The question is this. At what share of Sn replaced by Hf does the band gap of SiGeSn2O8 (C2) reach 3.664 eV, within 0.100 eV? We answer it with PBEsol calculations in Quantum ESPRESSO 7.5. Bear in mind that the runs are limited to 0, 25, 50, 75 and 100 %.

A first calculation at 50 % gives 3.376 eV. The result lies below the target, and one run gives no direction. So we also run at 0 %, which gives 2.654 eV. On a straight line through the last two results, the target lies at about 70 %. At 75 %, the nearest available setting, we get 3.675 eV. That is close enough to 3.664 eV. The search stops after three runs.